The aim is to find the pressure at which Cs2InAuBr6 (Fm-3m) has a density of 5.4 g/cm³, to within 0.1 g/cm³. I use PBE in GPAW. Runs are available at 0, 0.5, 1 and 2 GPa and at no other settings.

Starting at 0 GPa, I get 5.0 g/cm³. So far the result is too low. Because pressure raises the density, the next run used 1 GPa. It gives 5.2 g/cm³. A straight line through the last two runs reaches the target at about 2.00 GPa. The nearest available setting is 2 GPa, which gives 5.4 g/cm³. That is within the tolerance, so the search ends here.

I summarise all of these runs in the following table, in the order made.

```
pressure (GPa)  density (g/cm³)
0                           5.0
1                           5.2
2                           5.4
```